Searching crystals that contain selenium for a chosen Fermi velocity

Which of 10 crystals that contain selenium has a Fermi velocity of 6.7 ×10⁵ m/s, within 0.2 ×10⁵ m/s? The Fermi velocity is calculated with PBE in GPAW, one candidate at a time. Earlier calculations give the mean nearest-neighbour distance for each candidate, as listed below.

| candidate | structure | mean nearest-neighbour distance (Å) |
|---|---|---|
| Zn2TeSe | P-6m2 | 2.76 |
| SnSe | CsCl type | 3.18 |
| HgSnTeSe | P4/mmm | 3.00 |
| LaSe | rock salt | 3.05 |
| Cu2SeO | P-6m2 | 2.30 |
| TlSe | P6_3/mmc | 2.95 |
| FeSe | rock salt | 2.58 |
| NaInSe | P4/mmm | 2.82 |
| TiWSe2 | P-3m1 | 2.59 |
| ScSe | rock salt | 2.73 |

The search relies on a trend seen in earlier results for crystals that contain selenium. Those with a larger mean nearest-neighbour distance mostly have a higher Fermi velocity. The search starts with FeSe, which gives 2.4 ×10⁵ m/s. The value lies below the target, so the next candidate needs a larger mean nearest-neighbour distance. SnSe, with 3.18 Å, gives 6.8 ×10⁵ m/s. This crystal is the one that was looked for, and the search ends after two runs.